What we set out to find was the share of Cl replaced by Br that brought the volume per atom of ZrHfCl8 (P2) to 27.24 Å³ within 0.20 Å³, using PBE+D3(BJ) calculations in GPAW. Only the settings 0, 37.5, 50, 87.5 and 100 % are admissible for the calculations.

We started at 100 % and got 32.23 Å³.
That first run, at the outermost setting, gave a value that was too high. Nothing lay past it, so we went the other way to 50 %, and the result was 29.97 Å³.
The last change helped but fell short, so the next run went further, at 0 %, and gave 27.26 Å³.
That fell inside the tolerance, and we were done after three runs.